Tuning the volume per atom of La4InSi4Sn (P4/m) by pressure

At which pressure does the volume per atom of La4InSi4Sn (P4/m) come to 23.70 Å³, within 0.09 Å³? We answer this with calculations using PET-OMAD-S in UPET. We restrict the calculations to the settings 0, 1.5, 3, 4.5 and 6 GPa, since the setup admits no others.

We begin with a run at 3 GPa. It gives 23.15 Å³. So far the value is too low. We know that pressure lowers the volume per atom. The next run therefore uses 0 GPa and returns 24.19 Å³. A linear estimate from the last two runs places the target near 1.4 GPa. We run at 1.5 GPa, the closest setting available, and obtain 23.64 Å³. The value falls within the tolerance. We stop the search.